### Search among crystals that contain nitrogen by cohesive energy

Calculations with Hartree-Fock in VASP are made, candidate by candidate, to find which of 13 crystals that contain nitrogen reaches a cohesive energy of 3.4 eV/atom within 0.1 eV/atom. The geometries used here were obtained from an earlier relaxation with r2SCAN. The table below lists the known mean atomic mass of each candidate.

| candidate | structure | mean atomic mass (u) |
|---|---|---|
| Mg2SiGeN4 | I-4 | 25.7 |
| LiCSN | R3m | 16.3 |
| SiN | Pnnm | 21.0 |
| InAlN2 | P-4m2 | 42.5 |
| Al6AsN5 | P31m | 25.6 |
| Mg2PN3 | Cmc2_1 | 20.3 |
| GaAlN2 | P3m1 | 31.2 |
| MgCN2 | R-3m | 16.1 |
| AlN | zinc blende | 20.5 |
| Ba2SiGeN4 | I-4 | 53.9 |
| ZnCN2 | R-3m | 26.4 |
| NaPN2 | I-42d | 20.5 |
| AuCSN | R3m | 63.8 |

For crystals that contain nitrogen, earlier results indicate that the cohesive energy is mostly lower where the mean atomic mass is higher. Candidates are chosen accordingly.

A value of 2.3 eV/atom is calculated for the first candidate, NaPN2.

A lower mean atomic mass is sought because the last value is too low. The candidate MgCN2 (16.1 u) is taken and gives 3.4 eV/atom.

This result is close enough to 3.4 eV/atom, and the crystal is taken as the one sought. In total, two runs were made.